The aim is to find the biaxial strain in the (0001) plane at which Sc2Ge3Te6 (R3m) has a volume per atom of 28.75 Å³, within 0.04 Å³. Method: rev-vdW-DF2 in Quantum ESPRESSO. The available settings are -1, 0, +1 and +2 %, and no others can be run.

First run: 0 %, result 28.44 Å³. The value so far is too low. Since stretching a crystal usually gives it more volume, the next setting is +2 %. It gives 29.01 Å³.

The last two results, joined by a straight line, hit the target at about +1.1 %. A run at +1 %, the nearest setting, gives 28.73 Å³. That result is close enough to 28.75 Å³. The search stops after three runs.